At what share of Si replaced by Ge does the mean nearest-neighbour distance of NaGaSi2O6 (C2/c) come to 1.8428 Å, within 0.0050 Å? Calculations with MACE-MPA-0 in MACE answer this. The available settings are limited to 0, 25, 50, 75 and 100 %.

We start at 75 % and get 1.8108 Å. Since the value is too low and one run shows no direction, we add a run at 100 %. It comes out at 1.8441 Å. This lies within the tolerance around the target of 1.8428 Å, and the search stops after two runs.